At which biaxial strain in the (110) plane does ScAlN2 (P4/mmm) attain a band gap of 1.761 eV within 0.004 eV? I address this question with r2SCANh in VASP. All structures were relaxed with PBE prior to the calculations reported here. I could only run calculations at -2, -1, 0, +1 and +2 %, so the answer is restricted to these settings.

I start at 0 % and obtain 1.843 eV. The value so far exceeds the target. To find the right direction, I make a second run at +1 % and find 1.844 eV. The previous step led away from the target. A run on the other side, at −2 %, yields 1.762 eV. This matches the target of 1.761 eV within the tolerance, so I stopped the search after three runs.